This search covers 9 crystals of space group Pmm2. The target is an effective electron mass of 0.31 mₑ, within 0.02 mₑ, calculated with PBEsol in VASP for one candidate at a time. The minimum direct gap of every candidate is known from previous calculations and is tabulated as follows.

| candidate | minimum direct gap (eV) |
|---|---|
| Nb2O5 | 2.1 |
| Pb2SbPO6 | 0.8 |
| HfPbBi2O6 | 1.0 |
| Al4SbAs3 | 0.8 |
| Al5BAs6 | 0.8 |
| NaZn2TlF6 | 4.3 |
| Zn3HgSe2S2 | 0.6 |
| NaLaHf2O6 | 3.9 |
| SrCaPI | 1.1 |

The choice is guided by earlier results for crystals of space group Pmm2: in these, a larger minimum direct gap mostly accompanies a larger effective electron mass.

Starting with Nb2O5, the result is 0.56 mₑ.

The result exceeds the target, so the search turns to a smaller minimum direct gap. With Zn3HgSe2S2, whose minimum direct gap is 0.6 eV, the value is 0.08 mₑ.

By a linear estimate from the last two results, the target corresponds to a minimum direct gap of about 1.3 eV. The nearest remaining candidate is SrCaPI, at 1.1 eV. It gives 0.31 mₑ.

This matches the target of 0.31 mₑ within the tolerance, so the search is complete.